For TaNbMo4P6 (Cm), the biaxial strain in the (100) plane is sought at which the mean nearest-neighbour distance comes to 2.4564 Å within 0.0040 Å. The runs use r2SCAN in the unnamed code. Calculations are available only at the following settings: -4.5, -3, -1.5 and 0 %.

Starting at -3 %, the value comes out as 2.4280 Å.

Because stretching a crystal usually moves its atoms apart and the value so far is too low, 0 % is the setting to try next. It gives 2.4672 Å.

By a linear estimate, the target lies at about -0.8 %. The next run uses the nearest available setting, -1.5 %, and gives 2.4477 Å.

No available setting meets the target of 2.4564 Å. The results for the neighbouring settings -1.5 % and 0 % bracket it, but neither lies within the tolerance. The closest is -1.5 %, with 2.4477 Å. A straight line between the two results reaches the target at about -0.8 %.